**The band gap across crystals of space group C2/c and the search for a target value**

The task is to find, among 16 crystals of space group C2/c, a crystal whose band gap is 7.3 eV, within 0.2 eV. Each candidate is calculated in turn with HSE06@PBE as implemented in GPAW 26.7.0. The calculations start from structures that had been relaxed with PBE. For all candidates, the mean atomic mass is known in advance, as given in the following table.

| candidate | mean atomic mass (u) |
|---|---|
| LiAuO2 | 59.0 |
| Li2ZrO3 | 25.5 |
| Ga2Ge2O7 | 36.1 |
| Cs4SnO4 | 79.4 |
| LiAlSi2O6 | 18.6 |
| Li6Hf2O7 | 34.0 |
| AuSbO4 | 63.8 |
| NaLiAg2O2 | 46.3 |
| NaLiSi2 | 21.5 |
| Cd2P3Cl | 58.9 |
| NaMgBO3 | 17.7 |
| TaNbAg2O6 | 58.6 |
| BaS2 | 67.2 |
| Zn3As2O8 | 36.5 |
| Li2CO3 | 12.3 |
| Na2LiAgO2 | 32.1 |

The choice of the next candidate follows a tendency seen in earlier results for crystals of space group C2/c, where a higher mean atomic mass mostly goes with a smaller band gap. The first candidate is LiAuO2, with a band gap of 2.8 eV. The result lies below the target. Moving to a lower mean atomic mass, we calculate Li2CO3 (mean atomic mass 12.3 u) and find 7.2 eV. With this result, the crystal sought has been found, after two runs in total.